For H10C15O2 (P-1), the lattice parameter a depends on the pressure. We look for the setting that gives 3.61 Å, within 0.01 Å, using PET-OMat-S+D3(BJ) in UPET. The available settings are limited to 0, 0.5, 1 and 2 GPa. Other settings cannot be computed.

The first run, at 0 GPa, gives 3.66 Å. Here the result is too high. Since pressure usually shortens the lattice parameters, we can tell where to look rather than guess. The next run uses 0.5 GPa, and it yields 3.61 Å. The result lies within the tolerance, so no further runs are needed.